## Solution: a crystal among films with (010) faces with a set work function

We search 11 films with (010) faces for a work function of 4.81 eV, allowing 0.06 eV. The candidates are calculated one after another with WC, using SIESTA. The mean nearest-neighbour distance of the candidates, from earlier calculations, is as follows.

```
candidate      crystal structure                     film  mean nearest-neighbour distance (Å)
Cu2SnTe3(010)               Imm2                   12.9 Å                                 2.58
InPdSn(010)                    –   7 Å, Sn at the surface                                 2.83
CsK4(010)                   C2/m                   11.0 Å                                 4.34
PdS2(010)                   Pbca                    8.4 Å                                 2.16
NiCu2(010)                  Immm                    8.8 Å                                 2.46
TiPdSi2(010)              P2_1/m                    3.5 Å                                 2.47
NiPtSi2(010)              Pmn2_1                   10.8 Å                                 2.34
InSn(010)                      –  10 Å, In at the surface                                 3.20
In2TlSn3(010)                  –  10 Å, Tl at the surface                                 3.21
CoNiSi2(010)              Pmn2_1                   15.4 Å                                 2.27
HfWO4(010)                  Pmmm                   17.1 Å                                 2.00
```

Among films with (010) faces, a larger mean nearest-neighbour distance mostly goes with a smaller work function, according to earlier results. We use this to choose the next candidate. We begin with PdS2(010). Its work function comes out as 4.94 eV. This is too high, so the next candidate should have a larger mean nearest-neighbour distance: CoNiSi2(010), with 2.27 Å. It gives 4.82 eV. No further crystals need to be checked, since this one is within the tolerance of the target.